**Search among crystals of space group Cm for a chosen longitudinal speed of sound**

Which of 15 crystals of space group Cm has a longitudinal speed of sound of 6.6 km/s, within 0.2 km/s? The longitudinal speed of sound is calculated for one candidate at a time with PET-MAD-S 1.6+D3(BJ) in UPET.

The mean nearest-neighbour distances of the candidates come from earlier calculations. They are as follows.

```
candidate      mean nearest-neighbour distance (Å)
Ga2In3Sb5                                     2.71
YGa4InN6                                      1.98
MgZnCd4Te6                                    2.75
Sb4TeSe5                                      2.84
Zn2BeHg3Se6                                   2.43
Ga3In3Sb2P4                                   2.45
Ga3In3Sb2N4                                   2.13
BeCu2SiSeS3                                   2.18
AlGa2B3P6                                     2.07
ZnCu2SiSeS3                                   2.22
HfTi2Si3C6                                    1.93
Bi2Sb2Te2Se3S                                 2.82
YSc5InN7                                      2.23
Al2B3As5                                      2.15
Zn2BeHg3Te6                                   2.62
```

Among crystals of space group Cm, those with a larger mean nearest-neighbour distance mostly have a lower longitudinal speed of sound. The search uses this as a guide. Starting with HfTi2Si3C6 gives 7.8 km/s. Too high. Ga3In3Sb2N4 is chosen next for its larger mean nearest-neighbour distance of 2.13 Å. The result is 4.4 km/s. A linear estimate from the last two results gives a mean nearest-neighbour distance of about 2.00 Å. The closest remaining candidate is YGa4InN6, at 1.98 Å. The result is 6.6 km/s. That is close enough to 6.6 km/s. This crystal is the one looked for.